We seek the share of Zn replaced by Cd at which MgZn3O4 (Pm) has a mean nearest-neighbour distance of 1.9655 Å. A deviation of 0.0040 Å is accepted. The mean nearest-neighbour distance is calculated with r2SCAN, using VASP. The choice of setting is limited. A run can be made at 0, 16.7, 50, 83.3 and 100 % only.

The first setting is 50 %. It gives 2.0100 Å. The result lies too high. A single run cannot tell us the direction. A second run at 100 % gives 2.0969 Å. A straight line through the last two runs reaches the target at about 24 %. The nearest available setting is 16.7 %. It gives 1.9773 Å. The direction was correct, yet the target was not reached. We continue to 0 %. The result is 1.9681 Å. The target of 1.9655 Å is thus met. The search required four runs.

For reference, the runs are listed below in the order in which they were made.

```
share replaced (%),mean nearest-neighbour distance (Å)
50,2.0100
100,2.0969
16.7,1.9773
0,1.9681
```